## A target work function among films that contain germanium

Among 11 films that contain germanium, one with a work function within 0.02 eV of 4.70 eV is sought. Calculations with PBEsol in GPAW are run for one candidate at a time.

Each candidate's mean nearest-neighbour distance comes from earlier calculations and is shown in the following table.

| candidate | crystal structure | film | mean nearest-neighbour distance (Å) |
|---|---|---|---|
| Pt2SiGe(110) | P4mm | 9.8 Å | 2.46 |
| LaPd2Ge2(100) | I4/mmm | 6.5 Å | 2.60 |
| CoPdGe(100) | P4/nmm | 7.1 Å | 2.40 |
| RhGe(001) | Pnma | 9.7 Å | 2.44 |
| TiGe2(010) | Immm | 5.3 Å | 2.68 |
| NbGe2(0001) | P6_222 | 4.5 Å | 2.61 |
| PtGe4(101) | P4/nbm | 7.6 Å | 2.52 |
| W3Mo3Si2Ge4(10-10) | – | 8 Å, Si at the surface | 2.49 |
| LaIrGe3(100) | I4mm | 8.8 Å | 2.57 |
| SiGe2Pb(11-20) | R3m | 6.2 Å | 2.53 |
| WSiGe(001) | – | 8 Å, Ge at the surface | 2.61 |

The choice of candidates follows a pattern seen in earlier results for films that contain germanium: a larger mean nearest-neighbour distance mostly comes with a smaller work function.

Starting with PtGe4(101), the calculation gives 4.40 eV. Too low. The search turns to RhGe(001), whose mean nearest-neighbour distance of 2.44 Å is smaller, and finds 4.63 eV. A linear estimate from the last two results gives a mean nearest-neighbour distance of about 2.42 Å. With 2.40 Å, CoPdGe(100) is the closest of the remaining crystals, and it yields 4.71 eV. This crystal is the one that was looked for, found after three runs.